Our question is at what strain along [010] under uniaxial stress the Fermi velocity of FeNiB2 (Amm2) reaches 2.98 ×10⁵ m/s, allowing a tolerance of 0.01 ×10⁵ m/s. To answer it, we run calculations with PBEsol in FLEUR. Only -2, -1, 0, +1 and +2 % are available as settings for the runs, and any answer must be chosen from among them.

Our first calculation, at -1 %, yields 2.90 ×10⁵ m/s. That lies below the target, and one run alone cannot tell us the direction. A second run at +1 % gives 3.05 ×10⁵ m/s. A straight line through the last two runs reaches the target at about +0.1 %. The nearest setting available is 0 %, and it gives 2.98 ×10⁵ m/s. That result is close enough to the target, 2.98 ×10⁵ m/s, and the search ends after three runs.

All the runs from this walk-through are gathered in the next table, listed from first to last.

```
strain (%)  mean Fermi velocity (×10⁵ m/s)
-1                                    2.90
1                                     3.05
0                                     2.98
```